Dependence of the volume per atom of MoN (P6_3/mmc) on biaxial strain in the (0001) plane

We determine the biaxial strain in the (0001) plane at which the volume per atom of MoN (P6_3/mmc) reaches 10.420 Å³, within 0.030 Å³, using PBE calculations in VASP 6.6.1. Calculations are available only at -2, -1, 0, +1 and +2 %.

The first run, at +1 %, gives 10.256 Å³. It is known that stretching a crystal usually gives it more volume. As the result was too low, the search moved to +2 % and obtained 10.403 Å³. The value of 10.403 Å³ at +2 % meets the target. In total, two runs were needed.